### Control of the density of TiMo3C4 (C2/m) by way of the biaxial strain in the (001) plane

The task is to determine the biaxial strain in the (001) plane that brings the density of TiMo3C4 (C2/m) to 7.91 g/cm³ ± 0.01 g/cm³, by calculations with PET-OMAD-S in UPET. The accessible settings are limited to -1, -0.5, 0, +0.5 and +1 %.

A first calculation at +1 % yields 7.81 g/cm³. The current result is too low, and stretching a crystal usually lowers its density. This points to 0 % as the next setting. The run there gives 7.91 g/cm³. With the target at 7.91 g/cm³, the result falls within the tolerance. The search therefore stops.